We look for a crystal with a band gap of 1.7 eV, give or take 0.1 eV, among 11 crystals that contain aluminium. The band gap is computed for one candidate after another, with GLLB-SC in GPAW 26.7.0. We took structures that had already been relaxed with LDA. The table below lists the mean atomic mass of each candidate, which is already known.

| candidate | mean atomic mass (u) |
|---|---|
| AlInCu2O4 (C2/m) | 42 |
| Al2InAs3 (I-4m2) | 66 |
| Al2InP3 (I-4m2) | 44 |
| ScAl2BiO6 (I-42m) | 40 |
| InAlN2 (Pmc2_1) | 42 |
| Al2AsP (P3m1) | 40 |
| AlInAs2 (P-4m2) | 73 |
| AlP (zinc blende) | 29 |
| Ga3AlN4 (P3m1) | 37 |
| Sc2AlGaO6 (P-6m2) | 28 |
| InAlN2 (Pmn2_1) | 42 |

For crystals that contain aluminium, earlier calculations suggest that the mean atomic mass and the band gap tend to move in opposite directions: a higher mean atomic mass mostly means a smaller band gap. That guides which candidate to try.

The search begins with InAlN2 (Pmn2_1). Its band gap is 2.3 eV.

The result is too high, so the next mean atomic mass should be higher. Al2InP3 has 44 u. It gives 2.7 eV.

With Al2InP3, the result went the wrong way despite the rule of thumb. The mean atomic mass is not the whole story, but we continue. Being too high, this points towards a higher mean atomic mass. The candidate Al2InAs3, with a mean atomic mass of 66 u, gives 2.2 eV.

Being too high, this points towards a higher mean atomic mass. The candidate AlInAs2, with a mean atomic mass of 73 u, gives 1.7 eV.

So this is the one, and no further candidates need checking.